### Sc4AlInN6 (C2/m): volume per atom against strain along [001] under uniaxial stress

Question: at which strain along [001] under uniaxial stress does the volume per atom of Sc4AlInN6 (C2/m) reach 11.165 Å³, within 0.010 Å³? We answer this with PET-OMat-S calculations in UPET. The list of possible settings is fixed: -2, -1, 0, +1 and +2 %. Runs at other settings are not possible.

Starting point: −1 %. This gives 11.225 Å³.

The search stands at a value that is too high. It is known that stretching a crystal usually gives it more volume. Following that, the next setting is −2 %. It gives 11.165 Å³. That is within the tolerance of the target. The search ends here.